Here I looked for the biaxial strain in the (001) plane that gives TiMoCN (Cm) a mean nearest-neighbour distance of 2.037 Å, allowing a deviation of 0.001 Å. All runs used SevenNet-0 in SevenNet 0.13.0. One thing to be aware of is that the setting cannot be varied freely. Runs are possible at -3.6, -2.4, -1.2 and 0 % and at no other values.

I started at -2.4 %, which gives 2.019 Å.
The current result is too low, and stretching a crystal usually moves its atoms apart. Putting those two together, the next setting to try was 0 %. It gave 2.036 Å.
This result is within the tolerance, which ends the search.